I looked for the shear strain between [110] and [001] at which W (bcc) has a mean nearest-neighbour distance of 2.69 Å, within 0.01 Å. The runs used r2SCAN in the unnamed plane-wave code. Keep in mind that the settings are limited to 0, +2.25, +4.5 and +6.75 %.

I began with a run at 0 %. It came out at 2.74 Å. My first run was at an end of the range. The value came out too high. That leaves settings on one side only, so I moved to +2.25 %. It gives 2.71 Å. A straight line through the two latest results hits the target near +3.7 %. The nearest setting is +4.5 %, and there the result was 2.69 Å. This lies within the tolerance of the target. The search took three runs.